# Searching crystals that contain oxygen for a chosen minimum direct gap

The question is which of 10 crystals that contain oxygen has a minimum direct gap of 1.43 eV, within 0.10 eV. We calculate the minimum direct gap with revPBE+D3(BJ) in Quantum ESPRESSO, one candidate at a time. The structures weren't relaxed again. They had been relaxed with PBE before.

The table gives the mean atomic mass for each candidate, which we have already.

```
candidate   structure  mean atomic mass (u)
SiO2           rutile                 20.03
MgSb2O6      P4_2/mnm                 40.42
AlGa3Cu4O8      P-3m1                 38.65
K2MgSnO4        F-43m                 35.65
K4I2O          I4/mmm                 60.88
Ga2O3            R-3c                 37.49
GaSbO4         P3_121                 42.58
NaBe2BO3F2        R32                 15.31
MgZnO2           Cmmm                 30.42
AlInO3           R-3c                 37.96
```

Among crystals that contain oxygen, a higher mean atomic mass has mostly gone with a smaller minimum direct gap in earlier results, so we can use the mean atomic mass as a guide. First we calculate AlInO3. The result is 2.06 eV. Since that's too high, we look for a higher mean atomic mass. For GaSbO4 the mean atomic mass is 42.58 u, and the result is 2.35 eV. Against what the rule of thumb suggests, GaSbO4 takes us further from the target, which shows the mean atomic mass isn't the whole story. Since that's too high, we look for a higher mean atomic mass. For K4I2O the mean atomic mass is 60.88 u, and the result is 1.45 eV. That is within the tolerance, so this crystal is the one we were looking for, found after three runs.